Which of 9 crystals with the wurtzite structure has a lattice parameter a of 3.892 Å within 0.060 Å? To answer this, the lattice parameter a was calculated candidate by candidate using RPBE in GPAW 26.7.0.

For all candidates, the mean atomic mass is already known and is given in the following table.

```
candidate,mean atomic mass (u)
AlN,20.5
CdTe,120.0
InP,72.9
AlAs,51.0
AlP,29.0
SiC,20.0
AlSb,74.4
InN,64.4
MgTe,76.0
```

Within crystals with the wurtzite structure, earlier results link a higher mean atomic mass to a larger lattice parameter a in most cases. The candidates were chosen on this basis.

The calculation for AlAs, taken first, yields 4.078 Å. This is above the target, so a crystal with a lower mean atomic mass was chosen next: AlP, whose mean atomic mass is 29.0 u. It gives 3.917 Å. This crystal meets the criterion, and the search stops here.